### Dependence of the density of GaAlSb2 (Cm) on biaxial strain in the (001) plane

Calculations with PET-OMAD-S in UPET are used to find the biaxial strain in the (001) plane at which GaAlSb2 (Cm) has a density of 6.05 g/cm³, within 0.01 g/cm³. Runs are possible only at the following settings: -2, -1, 0, +1 and +2 %.

The first run, at −2 %, gives 6.32 g/cm³. Because stretching a crystal usually lowers its density, and the value so far is too high, the search was moved to 0 %. A value of 6.18 g/cm³ was found. From a straight line through the two most recent results, the target is expected near +1.9 %. At +2 %, the closest available setting, 6.05 g/cm³ is obtained. With this, 6.05 g/cm³ is reached within the tolerance, and no further setting is tried.